**Among films with (110) faces, one with the right ionisation energy**

To find which of 15 films with (110) faces reaches an ionisation energy of 5.538 eV, to within 0.100 eV, the candidates go through PBE calculations in SIESTA one at a time.

The following table lists the band gap of the candidates, known from earlier calculations.

```
candidate,crystal structure,film,band gap (eV)
GaCuSe2(110),I-42d,4.0 Å,1.9
ZrO2(110),I4_1/amd,4.2 Å,2.6
YSc2AlIn2N6(110),–,"10 Å, Al at the surface",0.5
Mg2CdO3(110),I4/mmm,6.7 Å,1.4
NaBr(110),rock salt,6.4 Å,3.5
ScAlN2(110),P4/mmm,8.7 Å,1.4
AlN(110),rock salt,5.7 Å,0.7
GaSb(110),–,"13 Å, Sb at the surface",0.5
SiGe(110),zinc blende,"7.9 Å, H-capped",1.4
SnPb2S3(110),I4/mmm,6.0 Å,1.5
Nb2O5(110),C2/m,11.0 Å,2.2
Ga2BiSb(110),I-42d,8.9 Å,0.4
BN(110),zinc blende,6.4 Å,2.2
PbTe(110),rock salt,4.6 Å,1.2
TiO2(110),I4_1/amd,5.4 Å,2.8
```

Among films with (110) faces, a larger band gap has mostly gone with a higher ionisation energy in earlier results, and the search uses this to pick candidates.

The first candidate is Nb2O5(110), with an ionisation energy of 6.479 eV.

Since the result is too high, the search turns to Mg2CdO3(110), whose band gap is smaller at 1.4 eV. Its result is 4.473 eV.

A straight-line estimate from the last two runs calls for a band gap of around 1.8 eV. Next comes GaCuSe2(110), the nearest remaining candidate at 1.9 eV, which gives 5.479 eV.

This time the value, 5.479 eV for GaCuSe2(110), lies within tolerance, so the search stops after three runs.